### A search through crystals of space group Fm-3m for a given Debye temperature

We search 9 crystals of space group Fm-3m for a Debye temperature of 202.23 K, within 10.00 K. Each candidate needs its own calculation. These use PBEsol in GPAW. Previous calculations provide the mean nearest-neighbour distance for all candidates. They are listed in the following table.

<table>
<tr><th>candidate</th><th>mean nearest-neighbour distance (Å)</th></tr>
<tr><td>Cs2AlInCl6</td><td>2.682</td></tr>
<tr><td>Cs2NaInCl6</td><td>2.773</td></tr>
<tr><td>Cs2CdPbBr6</td><td>3.008</td></tr>
<tr><td>Ba2YNbO6</td><td>2.208</td></tr>
<tr><td>KYSn2O6</td><td>2.174</td></tr>
<tr><td>SrLi3</td><td>3.373</td></tr>
<tr><td>BaSrHf2O6</td><td>2.243</td></tr>
<tr><td>Rb2MnF6</td><td>2.085</td></tr>
<tr><td>K2SnCl6</td><td>2.675</td></tr>
</table>

Earlier results for crystals of space group Fm-3m show a trend. Those with a larger mean nearest-neighbour distance mostly have a lower Debye temperature. We use this to choose the next candidate.

We begin with Cs2CdPbBr6, which gives 142.03 K. The last result is too low. We therefore try Cs2NaInCl6, whose mean nearest-neighbour distance of 2.773 Å is smaller. This gives 200.46 K. This crystal meets the tolerance. The search ends after two runs.